Which biaxial strain in its plane gives P (single layer) a minimum optical phonon frequency of 142 cm⁻¹, within 1 cm⁻¹? Runs with revPBE in GPAW settle it. The available settings are -1.6, -0.8, 0, +0.8 and +1.6 %, and no others can be run.

First run: +1.6 %, result 150 cm⁻¹. Starting at the extreme setting left a value that is too high. Every remaining setting lies on one side. The next run uses 0 % and gives 146 cm⁻¹. By a straight line through the last two points, the target lies at about −1.60 %. −1.6 % is the nearest setting and gives 138 cm⁻¹. The last two results, joined by a straight line, hit the target at about −0.80 %. A run at −0.8 %, the nearest setting, gives 142 cm⁻¹. Close enough to the target. Search finished after four runs.